**How to find the strain along [110] under uniaxial stress that gives LaAlO3 (cubic perovskite) a wanted minimum direct gap**

Our question is simple to state: what strain along [110] under uniaxial stress brings the minimum direct gap of LaAlO3 (cubic perovskite) to 3.895 eV, to within 0.020 eV? Calculations with r2SCAN in the unnamed plane-wave code will tell us. Runs are available at 0, +1, +2 and +3 % and at no other settings.

To begin, we try 0 %. The result is 4.137 eV. The value from the first run, made at the end of the range, is too high. The remaining settings all lie on one side, so +1 % comes next. It yields 4.020 eV. A straight line through the last two runs reaches the target at about +2.1 %. The nearest available setting is +2 %, which gives 3.902 eV. That is within the tolerance, and no further runs are needed.